Among 10 crystals that contain germanium, I looked for one with a maximum zone-centre phonon frequency without LO shift of 661.1 cm⁻¹, within 30.0 cm⁻¹, calculating one at a time with vdW-DF-C09 in SIESTA. From calculations done before, the mean nearest-neighbour distance of each candidate is as follows:

```
candidate  structure  mean nearest-neighbour distance (Å)
MgGe2SnO7         C2                               1.8361
ZnGe2SnO7         C2                               1.8306
ScZnGe         P-62m                               2.6239
GeO2          rutile                               1.9034
MgGeN2          R-3m                               2.1026
MgGeN2          P3m1                               1.8973
Ge3C            P3m1                               2.1450
SiGe       NiAs type                               2.6364
TiGe       NiAs type                               2.6107
GePb3C2         Imm2                               2.4056
```

The guide here was a trend from earlier results for crystals that contain germanium, in which a larger mean nearest-neighbour distance mostly comes with a lower maximum zone-centre phonon frequency without LO shift.

GePb3C2 came first and gave 466.6 cm⁻¹. Too low, so I picked Ge3C, whose mean nearest-neighbour distance of 2.1450 Å is smaller. Its result was 602.4 cm⁻¹. A straight line through the last two results puts the target at a mean nearest-neighbour distance of about 2.0324 Å. Of the candidates left, MgGeN2 (R-3m) comes nearest (2.1026 Å), and it gave 660.4 cm⁻¹. That matches the target of 661.1 cm⁻¹, so the search among the crystals ended here after three runs.